Finding the pressure that gives VC (rock salt) a target Fermi velocity

This page tracks a search for the pressure that brings the Fermi velocity of VC (rock salt) to 4.920 ×10⁵ m/s within 0.010 ×10⁵ m/s, with each run done in ABINIT 10.8.3 at the PBEsol level. Because runs can only be done at 0, 5, 10, 15 and 20 GPa, the question has to be settled at one of these settings.

The first run, at 0 GPa, gives 4.771 ×10⁵ m/s. The first run used the setting at the very end of the range, and its result came out too low. That leaves only the settings on one side of it, so the next run used 5 GPa, which gave 4.849 ×10⁵ m/s. Fitting a straight line through the two most recent results gives about 9.6 GPa, and the nearest setting, 10 GPa, yields 4.924 ×10⁵ m/s. This lies within the tolerance of the target, so the search ends here, after three runs.

Here is the full list of runs from this page, kept in the order we ran them.

```
pressure (GPa)  mean Fermi velocity (×10⁵ m/s)
0                                        4.771
5                                        4.849
10                                       4.924
```